# Screening of crystals of space group Cm that contain sulfur for bulk modulus

Which of 14 crystals of space group Cm that contain sulfur has a bulk modulus of 42.58 GPa, within 2.00 GPa? To answer this, the bulk modulus is calculated for one candidate at a time with PET-OMat-S in UPET.

The following table lists the mean nearest-neighbour distance of each candidate, known from earlier calculations.

```
candidate     mean nearest-neighbour distance (Å)
ZnCd4Te2Se2S                                2.608
Zn2Cd6Se5S3                                 2.540
IrTeS                                       2.477
GaMo4Se4S4                                  2.386
Mg6Te4SeS                                   2.822
Cd4TeSeS2                                   2.633
Zn7Hg2Te6S3                                 2.543
Co3Ni3Sn4S4                                 2.313
Zn3HgTe2SeS                                 2.511
Ga2In2Te5S                                  2.633
Mg3Zn2Se2S3                                 2.422
Cd6Te2SeS3                                  2.645
Zn2Cd3HgS6                                  2.448
ZnIn2SeS3                                   2.433
```

Previous results show a trend within crystals of space group Cm that contain sulfur: a larger mean nearest-neighbour distance mostly goes with a lower bulk modulus. The search uses this to choose. Calculation begins with Zn2Cd3HgS6, which gives 56.11 GPa. Since the result exceeds the target, the next candidate is Zn2Cd6Se5S3, with a larger mean nearest-neighbour distance of 2.540 Å. Its result is 49.96 GPa. Joining the last two results by a straight line gives a mean nearest-neighbour distance of roughly 2.650 Å for the target. With a mean nearest-neighbour distance of 2.645 Å, Cd6Te2SeS3 is the closest of those left, and its result is 44.17 GPa. In total three runs were needed to find the crystal that was looked for.